## Searching point defects in crystals that contain mercury for a wanted change in volume per atom

Here it is shown how one of 12 point defects in crystals that contain mercury can be found with a change in volume per atom within 0.200 % of -1.676 %. Each calculation is made with SevenNet-0 in SevenNet and covers a single candidate. Before the search is started, the known values of distance to the site's neighbours for the candidates are listed, taken from earlier calculations.

\begin{tabular}{lrrr}
\hline
candidate & crystal structure & defect & mean distance to neighbours (Å) \\
\hline
HgTe & zinc blende & Sc-doped, cell of 32 atoms & 2.8345 \\
HgCdTe2 & R3m & Al-doped, cell of 28 atoms & 2.6847 \\
Cd2HgTe3 & Pm & In-doped, cell of 24 atoms & 2.8974 \\
HgZnTe2 & P3m1 & Cl-doped, cell of 36 atoms & 3.1133 \\
MgHgSe2 & P3m1 & 12.5\% Sb & 2.7780 \\
Cd3Hg3SeS5 & P3m1 & 6.67\% Bi & 2.8115 \\
MgZn2HgS4 & P3m1 & As-doped, cell of 32 atoms & 2.4895 \\
CdHg5S6 & Pm & 10\% Al & 2.3196 \\
ZnHgS2 & P3m1 & Li-doped, cell of 36 atoms & 2.3885 \\
Zn4HgS5 & R3m & As-doped, cell of 30 atoms & 2.4893 \\
ZnHgTeSe & Pmm2 & Bi-doped, cell of 32 atoms & 2.7658 \\
Zn2Cd3HgS6 & Cm & In-doped, cell of 36 atoms & 2.5086 \\
\hline
\end{tabular}

For point defects in crystals that contain mercury, the distance to the site's neighbours and the change in volume per atom have mostly risen together in earlier results: a larger distance to the site's neighbours went with a larger change in volume per atom. The next candidate is chosen on this basis.

The search is started with Al-doped HgCdTe2. Its change in volume per atom comes out as -1.113 %. A smaller distance to the site's neighbours should bring the value down, so In-doped Zn2Cd3HgS6 is chosen, with 2.5086 Å. Its result is 0.111 %. For In-doped Zn2Cd3HgS6, the result moved away from the target rather than towards it. It can be seen that distance to the site's neighbours is not the only thing that matters. The search is therefore carried on. A smaller distance to the site's neighbours should bring the value down, so CdHg5S6 with 10% Al is chosen, with 2.3196 Å. Its result is -1.809 %. With this crystal the target is reached, so no further candidates need to be calculated.